Task: among 9 crystals of space group Amm2, find one with a formation energy of −0.84 eV/atom, within 0.07 eV/atom. Method: PBEsol. Program: ABINIT. One candidate per run. Earlier calculations give the mean nearest-neighbour distance of each candidate. The table lists them.

\begin{tabular}{lr}
\hline
candidate & mean nearest-neighbour distance (Å) \\
\hline
ZrSnPb2O6 & 2.1345 \\
NaLiTa2O6 & 1.9707 \\
Y3BiS2O4 & 2.3875 \\
MgV2O6 & 1.7499 \\
RbNbS3 & 2.5006 \\
AlGa3AsP3 & 2.3696 \\
RbNbO3 & 2.0804 \\
RbNbSe3 & 2.6257 \\
MgTaVO6 & 1.7901 \\
\hline
\end{tabular}

Earlier data on crystals of space group Amm2: mean nearest-neighbour distance and formation energy mostly rise together. So a larger mean nearest-neighbour distance points to a higher formation energy. This guides the selection. The search starts with RbNbO3. Result: −2.54 eV/atom. This is too low. The next choice is RbNbSe3, whose mean nearest-neighbour distance is larger, at 2.6257 Å. It gives −0.81 eV/atom. This crystal is the one sought. The search ends.